Fe3Co3Si2 (R3m): biaxial strain in the (0001) plane required for a target density

We seek the biaxial strain in the (0001) plane at which the density of Fe3Co3Si2 (R3m) reaches 8.17 g/cm³ within 0.02 g/cm³, using calculations with PBEsol in GPAW. Calculations are available only at -4.5, -3, -1.5 and 0 %.

The first run, at -1.5 %, gives 7.88 g/cm³.
The result is too low. It is known that stretching a crystal usually lowers its density, which points to -4.5 %. The run at -4.5 % gives 8.17 g/cm³.
This lies within tolerance, so the search stops after two runs.